I now ask what strain along [001] under uniaxial stress brings the density of SiGeSn2O8 (Cmm2) to 6.338 g/cm³, allowing a tolerance of 0.009 g/cm³. To find out, I carried out a series of rigid-ion Morse calculations in LAMMPS. The available data are limited to the settings -4.5, -3, -1.5 and 0 %.

I started the search at 0 %, where the value comes out as 6.231 g/cm³. The search has so far produced a value that is too low. As stretching a crystal usually lowers its density, the setting to try next is -1.5 %. Its result is 6.274 g/cm³.

That step was in the right direction but too short. The next run, further on at -3 %, gives 6.317 g/cm³. The last step went in the right direction but not far enough, so I moved further, to -4.5 %. This gives 6.363 g/cm³. I have to conclude that none of the available settings is within the tolerance. The results for the neighbours -4.5 % and -3 % bracket the target of 6.338 g/cm³. Of these, -3 % comes closest, giving 6.317 g/cm³. A straight line through the two results would meet the target at roughly -3.7 %.